I look for a bulk modulus of 69.5 GPa, within 0.4 GPa, among 13 crystals that contain phosphorus. The calculations are done with GFN1-xTB in tblite, one crystal at a time.

Earlier calculations give me the mean nearest-neighbour distance for each candidate, as follows.

| candidate | structure | mean nearest-neighbour distance (Å) |
|---|---|---|
| B3PN2 | R32 | 1.5351 |
| Al7As2P3N2 | Imm2 | 2.2520 |
| Al3Ga3AsP5 | P1 | 2.4028 |
| AlGaInP3 | Cm | 2.4112 |
| Ga5As2P3 | R3m | 2.4534 |
| Al3AsP2 | Pmm2 | 2.3907 |
| AlGa3SbAs2P | Pm | 2.4585 |
| Ga3SbAs2P2 | Cm | 2.4639 |
| Al3As2P | C222 | 2.3876 |
| Al3Ga3P5N | Pmm2 | 2.3409 |
| In3AsP2 | P6_3mc | 2.5898 |
| Al4Ga4SbP7 | Pm | 2.4202 |
| AlGa3SbP3 | P3m1 | 2.4334 |

I rely on a pattern seen earlier for crystals that contain phosphorus: those with a larger mean nearest-neighbour distance mostly show a lower bulk modulus.

For AlGa3SbP3, the first candidate, I find 68.5 GPa. That is too low, so I turn to a crystal with a smaller mean nearest-neighbour distance: Al3AsP2, at 2.3907 Å. It gives 69.6 GPa. This is close enough to the target of 69.5 GPa, so I stop here with this crystal after two runs.